For MgZn5O6 (P3m1), the share of Zn replaced by Cd is sought at which the formation energy equals −1.365 eV/atom, with a tolerance of 0.020 eV/atom. The values are obtained from calculations with PBE in the unnamed code. Calculations can be performed only at the following settings: 0, 20, 60, 80 and 100 %.

The starting point is 0 %, which gives −1.621 eV/atom. The search began at the edge of the range of settings, where the computed value proved too low. All remaining candidates lie on a single side, and among them 20 % is examined next, with a result of −1.528 eV/atom. The last two runs, joined by a straight line, indicate the target at roughly 55 %. The closest setting that can be used is 60 %, where the result is −1.365 eV/atom. With this result the target of −1.365 eV/atom is met within the tolerance, and the search is complete.